The aim is to find the biaxial strain in the (010) plane at which MgPb2TeSe2 (Imm2) has an in-plane stress of -1.84 GPa, to within 0.20 GPa. Calculations were carried out with MACE-MPA-0 in MACE. Runs can be carried out at -1.5, -0.75, +0.75 and +1.5 % and at no other settings.

The search begins at +0.75 %, where the result is 0.80 GPa.

The result up to this point is too high. Given that more stretching needs more tensile stress, the setting -0.75 % is taken next, and it gives -0.90 GPa.

From a linear estimate based on the last two runs, about -1.58 % is expected to give the target. The calculation is therefore run at -1.5 % and returns -1.90 GPa.

This agrees with the target of -1.84 GPa within the tolerance, and the search ends after three runs.